# Tuning the mean nearest-neighbour distance of RbK3Te4Se (Imm2) by varying the biaxial strain in the (001) plane

The aim was a mean nearest-neighbour distance of 3.0913 Å for RbK3Te4Se (Imm2), within 0.0005 Å, by varying the biaxial strain in the (001) plane. Calculations used PET-OMat-S in UPET 0.3.1. Only -1.5, -1, -0.5 and 0 % are available as settings for the runs.

We started at 0 %. This gives 3.0970 Å. It is known that stretching a crystal usually moves its atoms apart. The result so far was too high, so the next setting was -0.5 %. This gave 3.0941 Å. A straight line through the last two runs points to about -0.98 %. The run at -1 %, the nearest setting, gives 3.0912 Å. This lies within the tolerance, which ends the search after three runs.

The table below lists all runs in the order in which they were made.

\begin{tabular}{lr}
\hline
strain (\%) & mean nearest-neighbour distance (Å) \\
\hline
0 & 3.0970 \\
-0.5 & 3.0941 \\
-1 & 3.0912 \\
\hline
\end{tabular}